We searched 10 crystals of the Cu3Au type for one with an elastic constant C44 of 66 GPa (within 2 GPa). Candidates were calculated one after another with CHGNet 0.3.0 in the chgnet package. From earlier calculations we had the following values of mean nearest-neighbour distance for the candidates.

```
candidate,mean nearest-neighbour distance (Å)
NbIr3,2.78
GaFe3,2.57
MnPt3,2.78
Pt3Pb,2.92
NbCo3,2.58
Mg3Sc,3.20
Ru3Mo,2.73
MgAg3,2.95
NbRh3,2.76
Ag3Au,2.94
```

For crystals of the Cu3Au type, earlier results indicated that the elastic constant C44 is mostly lower where the mean nearest-neighbour distance is larger. The choice was guided by this. The search began with NbCo3. Its elastic constant C44 was 93 GPa. Since the result was too high, we chose NbIr3, with a larger mean nearest-neighbour distance (2.78 Å). Its result was 55 GPa. Following a straight line through the last two points, we aimed for a mean nearest-neighbour distance of about 2.72 Å. The nearest remaining crystal, Ru3Mo at 2.73 Å, gave 67 GPa. So this was the crystal in question, found after three runs.